We look for the biaxial strain in the (0001) plane at which VMoN2 (P6_3/mmc) has a density of 7.56 g/cm³. A deviation of up to 0.02 g/cm³ is accepted. Each run is a MACE-MPA-0 calculation with MACE 0.3.16. Runs are only possible at -1.6, -0.8, 0, +0.8 and +1.6 %.

The first run, at 0 %, gives 7.72 g/cm³. The last result is too high. The relevant physics is that stretching a crystal usually lowers its density. +1.6 % lies on the side this suggests. Its result is 7.56 g/cm³. That is close enough to 7.56 g/cm³. We stop after two runs.